**Finding a crystal with a chosen transverse speed of sound among crystals that contain nickel**

The aim is to find which of 15 crystals that contain nickel has a transverse speed of sound of 2.202 km/s, within 0.030 km/s. The transverse speed of sound is calculated for one candidate at a time with EAM in LAMMPS. Earlier calculations provide the volume per atom of each candidate, as listed below.

```
candidate           volume per atom (Å³)
Fe7CoNi5Pt (P4mm)                 11.544
Ni3Pd (Cu3Au type)                12.018
FeCoNi2 (Cmmm)                    11.097
Co3Ni3Pt (R3m)                    11.548
FeCoNiCu (Pmn2_1)                 11.419
Fe3Ni4Pd4Pt (Pmm2)                12.671
Fe2Ni9Pt (Cmmm)                   11.109
Fe2Co2Ni (Imm2)                   11.279
CoNi4Cu2Pt (P3m1)                 11.600
NiCu2Pt (R3m)                     12.192
NiCu6Pt (P4/mmm)                  11.634
Ni3Pd (R-3m)                      12.100
Fe3Co2Ni (P4/mmm)                 11.424
Fe2Co5Ni3 (P3m1)                  11.121
NiCu2Ag (P2/m)                    13.339
```

Earlier results for crystals that contain nickel show that those with a larger volume per atom mostly have a lower transverse speed of sound. This was used to guide the choice of the next candidate. We start with Fe2Ni9Pt, which gives a transverse speed of sound of 2.638 km/s. Since the value is too high, the next candidate is Ni3Pd (Cu3Au type), with a larger volume per atom of 12.018 Å³. Its result is 2.533 km/s. The value lies above the target. The next candidate, Fe3Ni4Pd4Pt, has a larger volume per atom of 12.671 Å³ and gives 2.209 km/s. This crystal meets the target within the tolerance, which ended the search after three runs.